Our goal here: a lattice parameter a of 7.754 Å for MgGeP2 (I-42d), within 0.040 Å, by choosing the right share of Mg replaced by Be. All runs are done with HSE06 in VASP. You can pick from 0, 25, 50, 75 and 100 %, and no other settings are possible for the runs.

At 25 %, our first calculation gives 7.873 Å. Too high so far. To see which way the value moves, we try 50 % and get 7.655 Å. Here the search runs out of settings. 7.754 Å lies between what 25 % and 50 % give, but both results are outside the tolerance. The nearer one comes from 50 %, with 7.655 Å. A straight line between the two results suggests about 39 % as the setting that would reach the target.